Search among crystals that contain nitrogen for a given density

Target: a density of 7.5 g/cm³, within 0.3 g/cm³, among 13 crystals that contain nitrogen. Candidates are run one by one with LAK in VASP. Known mean atomic masses of the candidates:

| candidate | structure | mean atomic mass (u) |
|---|---|---|
| ScGa3N4 | Pm-3m | 38.77 |
| Sc3InN4 | Pm-3m | 38.21 |
| Al2GaB3N6 | P31m | 20.01 |
| TaNbN2 | Imm2 | 75.47 |
| ScAlN2 | P-6m2 | 24.99 |
| TaCuN2 | R-3m | 68.13 |
| AlGaInN3 | Imm2 | 42.26 |
| HfWN2 | P-6 | 97.59 |
| Nb2N | P-31m | 66.61 |
| TaVN2 | Pmm2 | 64.98 |
| AlGa5N6 | P3m1 | 38.30 |
| ScIn3N4 | Pm-3m | 55.68 |
| YGaN2 | R-3m | 46.66 |

The choice is guided by earlier results for crystals that contain nitrogen: where the mean atomic mass is higher, the density is mostly higher as well. The search starts with Sc3InN4, which gives 5.3 g/cm³. To bring the value up, ScIn3N4 follows, whose mean atomic mass of 55.68 u is higher. Result: 7.3 g/cm³. This is the crystal the search was for, and no further candidate is checked.